Matching a required band gap within crystals of space group Fmmm

Which of 16 crystals of space group Fmmm has a band gap of 1.5 eV, within 0.2 eV? Band gap is calculated for one candidate at a time with HSE06@PBE in GPAW 26.7.0. All structures had been relaxed beforehand using r2SCAN. The candidates and their known mean atomic mass:

| candidate | mean atomic mass (u) |
|---|---|
| Cs2Pb2Br3Cl3 | 103 |
| Cs2Pt3Se4 | 130 |
| Cs2PdPt2Se4 | 120 |
| HfSiGe2Sn4O16 | 45 |
| Ca2LiMg2B3N6 | 18 |
| Rb2Pt3S4 | 98 |
| SnSiO4 | 35 |
| LaTaN2O | 73 |
| Mg2SeS | 40 |
| Al2Cl3F3 | 27 |
| SiGeO4 | 27 |
| Cs2Pd2PtSe4 | 110 |
| Cs2AgAuBr2Cl4 | 87 |
| Rb2Pt3Se4 | 119 |
| Cs2Pd3Se4 | 100 |
| HfSiO4 | 45 |

Earlier results for crystals of space group Fmmm show that those with a higher mean atomic mass mostly have a smaller band gap. This guides the choice of candidates. The search starts with Al2Cl3F3, which gives 3.8 eV. This is too high, so a crystal with a higher mean atomic mass is next: Cs2AgAuBr2Cl4, with 87 u. It gives 1.4 eV. This crystal fits the search, which ends after two runs.